For 10 films that contain gallium, the band gap is computed one by one with PBEsol using VASP, until a value of 1.617 eV within 0.090 eV is found.

Earlier calculations have given the mean nearest-neighbour distance for every candidate. These values are collected below.

| candidate | crystal structure | film | mean nearest-neighbour distance (Å) |
|---|---|---|---|
| Al2Ga3SbAs4(11-20) | R3m | 4.1 Å | 2.4254 |
| AlGaAsN(11-20) | R3m | 3.6 Å | 1.9716 |
| GaAlN2(11-20) | P3m1 | 9.4 Å | 1.8645 |
| Ga2O3(10-11) | R-3c | 4.1 Å | 1.8058 |
| GaAlP2(001) | Pmmn | 7.2 Å | 2.4349 |
| Ga2AsN(110) | C2/m | 6.8 Å | 1.9188 |
| AlGa5N6(10-10) | P31m | 14.3 Å | 1.8972 |
| AlGa2AsP2(100) | I-4m2 | 5.9 Å | 2.3643 |
| Al2Ga3As5(100) | I-4m2 | 4.0 Å | 2.3988 |
| ZrGaCo2(110) | Heusler | 6.3 Å | 2.4917 |

In earlier results for films that contain gallium, the mean nearest-neighbour distance and the band gap mostly change in opposite directions: a larger mean nearest-neighbour distance is accompanied by a smaller band gap. The choice of candidates follows this trend.

Starting with ZrGaCo2(110), the result is 0.000 eV. Too low a value calls for a smaller mean nearest-neighbour distance, and AlGaAsN(11-20), with 1.9716 Å, is calculated next, yielding 2.117 eV. As the value lies above the target, Al2Ga3As5(100) is selected, having a larger mean nearest-neighbour distance of 2.3988 Å. It gives 1.610 eV. This is the crystal that was sought, and the search ends after three runs.